I ask at which pressure the volume per atom of CaSi2 (R-3m) reaches 22.11 Å³, within 0.06 Å³, and answer it with PBE calculations in GPAW 26.7.0. Calculations can be done at 0, 1, 2 and 4 GPa and at no other settings.

The run at 0 GPa comes first and gives 22.60 Å³.

So far the result is too high. It is known that pressure lowers the volume per atom. This points me to 2 GPa, and that run gives 21.93 Å³.

A straight line through the last two runs reaches the target at about 1.5 GPa. The nearest setting available is 1 GPa, which gives 22.25 Å³.

No available setting meets the target. The neighbouring settings 1 GPa and 2 GPa give results on either side of 22.11 Å³, and neither is close enough. I report 1 GPa as the closest, with 22.25 Å³, and estimate by linear interpolation that the target would be reached at about 1.4 GPa.